Calculations with PBE in VASP determine which share of O replaced by S brings the volume per atom of ZnO (zinc blende) to 17.757 Å³, within 0.400 Å³. Only the settings 0, 25, 50, 75 and 100 % are accessible to the calculations.

The first run, at 25 %, gives 14.076 Å³. The value is too low. With a single run the direction is unknown, so a second run follows at 50 %, giving 15.933 Å³. The last two runs define a straight line that meets the target at about 75 %. At 75 %, the nearest setting available, the result is 17.997 Å³. That lies within the tolerance, so no further run is needed. Total: three runs.